Calculations with PBEsol, carried out in GPAW 26.7.0, are used to find the biaxial strain in the (001) plane that brings the minimum direct gap of TaCuS3 (Pnma) to 0.44 eV, within 0.01 eV. Calculations are available only at the following settings: -1, 0, +1 and +2 %.

Starting at 0 % yields 0.34 eV.

The result falls short of the target. To find the direction, a second run follows at -1 % and yields 0.24 eV.

Drawing a straight line through the two latest results puts the target near +1.0 %. At +1 %, the nearest setting, the result is 0.44 eV.

The search is complete after three runs, since the result lies within the tolerance.